### Biaxial strain in the (11-20) plane as a means of setting the density of MgGaAu (P-62m)

The aim is to determine the biaxial strain in the (11-20) plane for which MgGaAu (P-62m) attains a density of 9.030 g/cm³, within a tolerance of 0.020 g/cm³. The calculations are carried out in VASP 6.6.1 with PBEsol. Calculations are available only at the following settings: -2, -1, 0, +1 and +2 %.

A first calculation at 0 % returns 9.253 g/cm³. So far the result is too high. It is known that stretching a crystal usually lowers its density. The search therefore moves to +1 %, which yields 9.146 g/cm³.

From the last two runs, a linear estimate puts the target at about +2.1 %. Of the settings available, +2 % lies closest, and there the result is 9.032 g/cm³. This meets the target: at +2 % the value is 9.032 g/cm³, after three runs in total.